Among 11 crystals of space group R3m, I searched for one whose band gap is 1.09 eV to within 0.04 eV. Each candidate was calculated separately with LDA in CP2K 2026.2. The crystal structures were relaxed beforehand with PBE.

The candidates and their known mean atomic mass are as follows.

| candidate | mean atomic mass (u) |
|---|---|
| Al3InP4 | 39.96 |
| Si4SnC5 | 29.11 |
| Al3InAs4 | 61.93 |
| In5Sb2As2P | 99.84 |
| CdGeN2 | 53.26 |
| Si4GeC5 | 24.50 |
| ZnCdSe2 | 83.93 |
| CrAgS2 | 56.00 |
| Si4PbC5 | 37.96 |
| Ti2Si3C5 | 24.00 |
| Al2GaIn2As5 | 72.79 |

Among crystals of space group R3m, earlier results indicate that a higher mean atomic mass usually comes with a smaller band gap. This tells me which candidate to try.

My first calculation was for CrAgS2. It gave 0.53 eV. Since the value falls short of the target, I took Si4SnC5, whose mean atomic mass is lower at 29.11 u. The result was 1.10 eV. This is the crystal the search was meant to find, and no further candidates need checking.